## Finding a crystal with a set minimum optical phonon frequency among crystals with the half-Heusler structure that contain silicon

Runs with SevenNet-l3i5 in SevenNet are used to find a crystal with a minimum optical phonon frequency of 199.5 cm⁻¹, within 8.0 cm⁻¹. There are 10 crystals with the half-Heusler structure that contain silicon to choose from, and they are calculated one at a time. The following table gives the mean nearest-neighbour distance of each candidate. The values come from earlier calculations.

| candidate | mean nearest-neighbour distance (Å) |
|---|---|
| PtSiPb | 2.7727 |
| MnAgSi | 2.6018 |
| HfCoSi | 2.5082 |
| LiPtSi | 2.4806 |
| CoPtSi | 2.3920 |
| VCoSi | 2.3589 |
| VRuSi | 2.4625 |
| MnAuSi | 2.6239 |
| TiCoSi | 2.4007 |
| TiNiSi | 2.4069 |

The choice of candidates is guided by earlier results. For crystals with the half-Heusler structure that contain silicon, those with a larger mean nearest-neighbour distance mostly have a lower minimum optical phonon frequency. The first run is for TiNiSi. It gives 282.0 cm⁻¹. The result is too high. So the search turns to a larger mean nearest-neighbour distance. The choice is HfCoSi, at 2.5082 Å. Its result is 200.3 cm⁻¹. The tolerance is met. The search ends after two runs.